### The density across crystals that contain sulfur and the search for a target value

Which of 12 crystals that contain sulfur has a density of 4.286 g/cm³, within 0.100 g/cm³? The density is calculated for one candidate at a time with rev-vdW-DF2 in VASP.

Each candidate's mean atomic mass is available beforehand and is shown below.

| candidate | mean atomic mass (u) |
|---|---|
| W2MoSe2S4 (Cm) | 83.31 |
| CdPb5S6 (Cmm2) | 111.73 |
| P2TeSeS (C2/m) | 60.12 |
| Sn6S (P-31c) | 106.33 |
| SnS (P4/nmm) | 75.38 |
| Si2Sb2Te3S3 (P1) | 77.87 |
| Mo4Se7S (Pm) | 80.72 |
| GeSn3S8 (P2/m) | 57.10 |
| ReMoSe2S2 (P3m1) | 84.04 |
| MgPbS2 (P-6m2) | 73.91 |
| TaSbS4 (P-6m2) | 71.83 |
| Ge2Sn2Se3S3 (C2/m) | 71.58 |

The choice of the next candidate follows a tendency seen in earlier results for crystals that contain sulfur, where a higher mean atomic mass mostly goes with a higher density.

For Ge2Sn2Se3S3, the first candidate, the density comes out as 5.140 g/cm³.

Because this is too high, the search moves to P2TeSeS, a crystal with a lower mean atomic mass of 60.12 u. Its result is 4.275 g/cm³.

This value agrees with the target of 4.286 g/cm³ within the tolerance, so this crystal is the one looked for.